Working out the pressure needed for a given minimum direct gap in TlPbI2Cl (P4/mmm)

The question was at which pressure the minimum direct gap of TlPbI2Cl (P4/mmm) would reach 0.55 eV, within 0.04 eV, and we answered it with r2SCAN calculations in GPAW 26.7.0. We did not relax the structures in these runs. That had been done beforehand with PBEsol. Only the settings 0, 1.5, 3 and 4.5 GPa are admissible for the calculations.

We started at 3 GPa and got 0.81 eV. Since the result was too high and one run said nothing about the direction, the next run went at 1.5 GPa. It came out at 1.08 eV. Joining the last two results with a straight line pointed to about 4.4 GPa for the target. The run at 4.5 GPa, the nearest available setting, gave 0.57 eV. That fell inside the tolerance, and we were done after three runs.